Choosing the biaxial strain in the (100) plane to tune the volume per atom of LaPt2SiGe (Pmm2)

At which biaxial strain in the (100) plane does the volume per atom of LaPt2SiGe (Pmm2) reach 18.7 Å³, within 0.1 Å³? Calculations with PBEsol in VASP answer this. No setting other than 0, +1.5, +3 and +4.5 % can be run.

Starting at 0 %, we obtain 18.4 Å³.

With the value too low and given that stretching a crystal usually gives it more volume, the search continues at +3 %: 19.0 Å³.

A linear estimate from the last two runs puts the target at about +1.5 %, so we run the closest setting, +1.5 %, and get 18.7 Å³.

The target, 18.7 Å³, is met within tolerance, and the search ends.